**A hunt through crystals of the Cu3Au type that contain nickel for a given elastic constant C11**

We have 9 crystals of the Cu3Au type that contain nickel and want one with an elastic constant C11 of 333 GPa, give or take 8 GPa. Each candidate gets its own PBEsol calculation in SIESTA. The table below shows the volume per atom of every candidate, taken from earlier calculations.

```
candidate  volume per atom (Å³)
TiNi3                     11.13
Ni3Pt                     11.67
Al3Ni                     13.71
NiAu3                     15.57
FeNi3                     10.62
NiPd3                     13.62
Mg3Ni                     17.35
YNi3                      13.60
Cd3Ni                     17.31
```

Earlier results for crystals of the Cu3Au type that contain nickel show that those with a larger volume per atom mostly have a lower elastic constant C11. This trend guides the choice of candidates.

The search starts with YNi3. Its elastic constant C11 is 219 GPa. Too low. We turn to FeNi3, whose volume per atom is smaller at 10.62 Å³, and obtain 342 GPa. Drawing a straight line through the latest two points, we expect the target at a volume per atom of about 10.84 Å³. TiNi3, with 11.13 Å³, is the nearest choice and returns 328 GPa. With that, the search finds its crystal and ends.